The goal is the share of Sb replaced by As at which Al4Sb3P (P-43m) has a mean nearest-neighbour distance of 2.48 Å, to within 0.01 Å. Runs use PBE in VASP 6.6.1. The calculations can be run at 0, 33.3, 66.7 and 100 % and at no other settings.

At 100 %, the calculation gives 2.43 Å. 33.3 % is tried next and gives 2.51 Å. It was the only direction left, because the first run used an extreme setting and its value was too low.

A straight line through the two latest runs hits the target near 58 %, so the next run is at 66.7 %. It gives 2.47 Å. That is close enough to the target of 2.48 Å, and no further runs are needed.